Adjusting the pressure to obtain a target lattice parameter a for LiMgAs (half-Heusler)

To locate the pressure giving a lattice parameter a of 5.979 Å (within 0.020 Å) for LiMgAs (half-Heusler), a series of PBEsol calculations was run in GPAW. The grid of settings comprised 0, 5, 10 and 20 GPa only.

Starting at 10 GPa, we obtained 5.860 Å.

The run so far had given a value that was too low. The next setting, 5 GPa, was taken on the side indicated because pressure usually shortens the lattice parameters. It yielded 5.989 Å. This agreed with the target of 5.979 Å within the tolerance, and no more runs were needed after two runs.